For CdSe (zinc blende) I wanted the strain along [001] under uniaxial stress at which the volume per atom reaches 29.635 Å³, within 0.007 Å³. I searched for it with PW91 calculations in VASP 6.6.1. The settings are limited to -2.4, -1.6, -0.8 and 0 %, so any run has to use one of them.

My first run was at 0 %. It gave 29.770 Å³. At this point the result was too high. It is known that stretching a crystal usually gives it more volume, and that told me which side to search on. The next setting was −1.6 %, with a result of 29.683 Å³. Drawing a straight line through the last two results, I expected the target near −2.48 %. The closest setting I could use was −2.4 %, which gave 29.637 Å³. Since this lies within the tolerance, no further runs were needed. The search took three runs in total.